### Finding the strain along the line at right angles to a shortest lattice vector under uniaxial stress at which Hf2PtSeS5 (single layer) has a given minimum direct gap

Exercise: at which strain along the line at right angles to a shortest lattice vector under uniaxial stress does the minimum direct gap of Hf2PtSeS5 (single layer) reach 1.139 eV, within 0.004 eV? We answer this with calculations using PBE in VASP 6.6.1. The runs can be done at -1, 0, +1 and +2 %. No other settings are possible.

At 0 %, the first calculation gives 1.196 eV.

The value exceeds the target. A second point is needed to see the trend. At +2 % we get 1.140 eV. That is within the tolerance, and no further run is needed.